Calculations with UPET 0.3.1 at the PET-OMat-S level were carried out candidate by candidate to find which of 13 crystals of space group R-3m has a transverse speed of sound of 1.6 km/s within 0.1 km/s.

Earlier calculations provide the volume per atom for every candidate, as summarized below.

<table>
<tr><th>candidate</th><th>volume per atom (Å³)</th></tr>
<tr><td>Co4RuSi10</td><td>13.30</td></tr>
<tr><td>Zr5C2N3</td><td>12.53</td></tr>
<tr><td>LiVTe2</td><td>23.61</td></tr>
<tr><td>TaNbCN</td><td>11.23</td></tr>
<tr><td>La2Al3Ru</td><td>20.96</td></tr>
<tr><td>Ta2SiC</td><td>14.07</td></tr>
<tr><td>ZrAlC2</td><td>11.51</td></tr>
<tr><td>ZrV4N5</td><td>9.43</td></tr>
<tr><td>Sn8Te4SeS3</td><td>29.09</td></tr>
<tr><td>Sc5Ga2N7</td><td>11.04</td></tr>
<tr><td>Be2AlGaIr4</td><td>12.59</td></tr>
<tr><td>TiWSi2</td><td>16.11</td></tr>
<tr><td>CoPdSe2</td><td>18.59</td></tr>
</table>

For crystals of space group R-3m, earlier results indicate that the transverse speed of sound is mostly lower where the volume per atom is larger. We use this to guide the choice.

1. We began with Co4RuSi10, whose transverse speed of sound comes out as 3.5 km/s.
2. With the result above the target, we turned to LiVTe2, whose volume per atom of 23.61 Å³ is larger, and found 1.6 km/s.

As this value agrees with 1.6 km/s within the tolerance, this is the crystal sought, and the search ends here.